**Which of the crystals of space group C2/m has the wanted maximum zone-centre phonon frequency without LO shift**

This search runs through 10 crystals of space group C2/m, one calculation at a time, until one has a maximum zone-centre phonon frequency without LO shift of 648.66 cm⁻¹, within 20.00 cm⁻¹. All calculations use PET-OMAD-S in UPET. Earlier calculations already provide the volume per atom of each candidate, as listed below.

```
candidate	volume per atom (Å³)
Sc3B2N5	9.86
NbWSi4	13.89
HfTa4C5	11.15
Hf3Ti2MoN6	10.50
Hg3Sn	24.69
TaW3Si8	13.62
Zr4ZnPt	19.52
Hf2TaC3	11.73
NbP2	15.64
GaAlSb2	22.67
```

Previous results for crystals of space group C2/m point to a pattern. Those with a larger volume per atom tend to have a lower maximum zone-centre phonon frequency without LO shift, and this pattern steers the search.

The calculation for NbP2, the first candidate, gives 396.27 cm⁻¹. The result is below the target. Turning to a crystal with a smaller volume per atom, we pick Hf3Ti2MoN6 (10.50 Å³) and get 617.49 cm⁻¹. Since the value falls short, the search moves to Sc3B2N5, whose volume per atom of 9.86 Å³ is smaller. It gives 937.18 cm⁻¹. So the search ends without finding the crystal it was looking for. Taken together, the earlier results and the search rule narrow the volume per atom down to between 9.86 Å³ and 10.50 Å³, a window that none of the remaining candidates enters. The nearest approach to the target of 648.66 cm⁻¹ was made by Hf3Ti2MoN6, with 617.49 cm⁻¹.